**Search for a chosen Debye temperature among crystals of three elements**

Which of 10 crystals of three elements has a Debye temperature of 560 K, within 20 K? The Debye temperature is calculated for one candidate at a time, with LDA in the unnamed code. Earlier calculations provide the volume per atom of all candidates. They are collected in the table below.

| candidate | structure | volume per atom (Å³) |
|---|---|---|
| LaFeO3 | cubic perovskite | 10.65 |
| LiCrO2 | C2/m | 8.06 |
| ZnCd3Te4 | P-43m | 31.32 |
| Mn3Ge2Pb | P6/mmm | 15.24 |
| Ba4ICl7 | Pm | 28.21 |
| In4As3P | P-43m | 26.70 |
| Li8GeO6 | P6_3cm | 8.80 |
| Mn3Ge2Sn | P6/mmm | 14.86 |
| In4PN3 | P-43m | 17.18 |
| PdPt3Te8 | R-3 | 23.32 |

For crystals of three elements, earlier results link a larger volume per atom with a lower Debye temperature in most cases. The choice of the next candidate followed this rule.

First, ZnCd3Te4 is tried. It gives a Debye temperature of 180 K. The result is below the target. So the next candidate has a smaller volume per atom: Mn3Ge2Sn, at 14.86 Å³. It gives 459 K. From the last two results, a linear estimate gives a volume per atom of about 8.90 Å³. The next candidate is Li8GeO6, with 8.80 Å³. It gives 724 K. A straight line through the last two results puts the target at a volume per atom of about 12.55 Å³. Of the remaining candidates, LaFeO3 comes nearest, with 10.65 Å³. It gives 547 K. This crystal is the one sought. The search needed four runs in total.